**Determination of the pressure yielding a specified lattice parameter c for Ge3PbTe4 (R3m)**

For Ge3PbTe4 (R3m), the pressure that brings the lattice parameter c to 11.24 Å within 0.04 Å was sought through calculations with PET-OMat-S in UPET. No settings other than 0, 1, 2 and 3 GPa can be used in the calculations.

At 0 GPa, the first calculation yielded 11.56 Å.

The result up to this point was too high. This, together with the fact that pressure usually shortens the lattice parameters, led to 2 GPa being calculated next, and 11.12 Å was obtained.

According to a straight line through the two latest results, the target lies at about 1.5 GPa. At 1 GPa, the nearest possible setting, 11.31 Å was obtained.

The search was concluded without success. Neighbouring settings 1 GPa and 2 GPa give results on either side of 11.24 Å, but outside the tolerance. A linear estimate puts the target at roughly 1.4 GPa, while the best available result is 11.31 Å, for 1 GPa.